We search 11 crystals of space group R3m for a c-axis phonon-limited hole mobility at 300 K of 66 cm²/(V s), allowing 9 cm²/(V s). The candidates are calculated one after another with PBEsol, using Quantum ESPRESSO 7.5. For the mobility, the bands were fitted to HSE06 in VASP, and the electron–phonon couplings come from a GGA in Quantum ESPRESSO.

Earlier calculations give the band gap of each candidate, as listed in the table below.

| candidate | band gap (eV) |
|---|---|
| Sc2AlGaN4 | 0.67 |
| YInSeS | 0.54 |
| BeHgS2 | 0.78 |
| GaBP2 | 0.30 |
| ScAl2InN4 | 1.54 |
| YScIn2N4 | 1.04 |
| AlBP2 | 0.35 |
| ScAlIn2N4 | 1.55 |
| AlBAs2 | 0.35 |
| MgCdS2 | 1.81 |
| BeCdSeS | 1.83 |

In crystals of space group R3m, as earlier results show, the c-axis phonon-limited hole mobility at 300 K is mostly lower where the band gap is larger. This points to which candidate to take.

The search starts with Sc2AlGaN4, which gives 341 cm²/(V s).

The result is above the target. We therefore turn to a crystal with a larger band gap, namely BeCdSeS (1.83 eV), and obtain 39 cm²/(V s).

From a straight line through the two latest results, we expect the target near a band gap of 1.73 eV. The nearest remaining candidate is MgCdS2, with 1.81 eV, which gives 6 cm²/(V s).

Contrary to expectation, the result for MgCdS2 lies further from the target. The band gap is only a rough guide, and we continue. Since the value is too low, we choose ScAl2InN4, whose band gap is smaller, at 1.54 eV. Its result is 191 cm²/(V s).

A straight line through the last two results puts the target at a band gap of about 1.72 eV. Among the remaining candidates, ScAlIn2N4 comes nearest, with 1.55 eV, and gives 62 cm²/(V s).

No further crystals need to be checked, since this one is within the tolerance of the target.